We want to know the pressure at which Si3GeSn2 (I-4m2) has a volume per atom of 25.7 Å³, to within 0.1 Å³. The runs below were done with GFN1-xTB in tblite 0.8.0. Calculations are available only at the following settings: 0, 1, 2 and 3 GPa.

The first run, at 3 GPa, gives 24.8 Å³.

We know that pressure lowers the volume per atom. With the value too low, the next run uses 2 GPa and gives 25.1 Å³.

From a linear estimate based on the last two runs, the target should lie at about 0.0 GPa. Running at 0 GPa, the closest available setting, gives 25.7 Å³.

With this result the target of 25.7 Å³ is met, and the search ends.